Matching a wanted minimum direct gap within crystals of space group C2/m

I wanted to find, among 12 crystals of space group C2/m, one with a minimum direct gap of 1.44 eV give or take 0.20 eV. Each candidate was calculated in turn with GLLB-SC in GPAW. For the structures I used PBE relaxations done in advance, with a different method from the one used here. I started from the mean atomic mass, which is known for all candidates:

```
candidate  mean atomic mass (u)
HgPtSe2                     138
In2Ge2O7                     44
LiNbO3                       30
Al2O3                        20
Al2S3                        30
GePbI4                      131
Sc2GaN3                      34
ZrHfTi2O8                    41
SiGe2                        58
Mg5ZnO6                      24
Al2Se3                       58
YIn3N4                       61
```

Among crystals of space group C2/m, a higher mean atomic mass has mostly gone with a smaller minimum direct gap in earlier results. I relied on that when picking candidates.

1. For Al2S3, my first candidate, the minimum direct gap is 3.56 eV.
2. This is too high, so a crystal with a higher mean atomic mass is next: YIn3N4, with 61 u. It gives 1.38 eV.

So this crystal is the answer, after two runs.